The question for this entry: at which thickness of a film with (110) faces does the minimum direct gap of MgO (rock salt) reach 1.34 eV, within 0.04 eV? We answer it with PBEsol calculations in the unnamed code. Runs are possible only at 4.5, 10.4, 16.4 and 22.3 Å.

Starting point: 10.4 Å, which gives 2.11 eV. That is too high, and a single run does not tell us which way to go, so we make a second run at 22.3 Å. It gives 2.20 eV. The value moved away from the target, so we switch sides and run at 4.5 Å. The result is 1.32 eV. This is within the tolerance, and the search is complete after three runs.

Below is the full list of runs, in the same order as they were made.

| thickness (Å) | minimum direct gap (eV) |
|---|---|
| 10.4 | 2.11 |
| 22.3 | 2.20 |
| 4.5 | 1.32 |